The target is a density of 9.84 g/cm³ for Ni2Pd (CdI2 type), with a tolerance of 0.01 g/cm³. The setting varied is biaxial strain in the (0001) plane, and each point is calculated with MEAM in LAMMPS 22 Jul 2025. The accessible settings are limited to -0.75, 0, +0.75 and +1.5 %.

Starting from 0 % gives 9.93 g/cm³. The value so far is too high. Since stretching a crystal usually lowers its density, the next run uses +0.75 %, which gives 9.84 g/cm³. The tolerance is met, and the search concludes.